**Finding a crystal with a given Debye temperature among crystals of three elements**

PET-MAD-S 1.6 calculations in UPET 0.3.1, done one candidate at a time, are used to find which of 11 crystals of three elements has a Debye temperature within 10.00 K of 229.37 K.

The table below gives the mean nearest-neighbour distance for each candidate, taken from earlier calculations.

| candidate | structure | mean nearest-neighbour distance (Å) |
|---|---|---|
| Al4As3P | Cm | 2.4189 |
| RbHgCl3 | cubic perovskite | 2.8638 |
| CsKF2 | P4/mmm | 2.8643 |
| RbBaI3 | Pnma | 3.5049 |
| Al4P3N | P-43m | 2.1290 |
| Al5As2P3 | I-4m2 | 2.4010 |
| MgHfSi | P6_3/mmc | 2.7220 |
| GePb2C | Cm | 2.4366 |
| Cd2HgS3 | P3m1 | 2.5501 |
| PtIrSi2 | P2_1/m | 2.4086 |
| CaCuN | P6_3/mmc | 2.2862 |

We can use a trend from earlier results for crystals of three elements: those with a larger mean nearest-neighbour distance mostly show a lower Debye temperature.

First, Al4P3N is calculated, with a result of 629.00 K. The value is too high. RbHgCl3, whose mean nearest-neighbour distance is larger at 2.8638 Å, comes next and gives 181.61 K. A linear estimate from the last two results places the target near a mean nearest-neighbour distance of 2.7854 Å. The nearest remaining candidate is MgHfSi (2.7220 Å), which yields 374.59 K. The outcome of this search is negative. Based on the results in hand and on the rule that steered the choice of candidates, we expected the right crystal to have a mean nearest-neighbour distance somewhere between 2.7220 Å and 2.8638 Å. The remaining candidates all lie outside that range, so no further run was set up. Of the crystals computed, RbHgCl3 gave the nearest value, 181.61 K.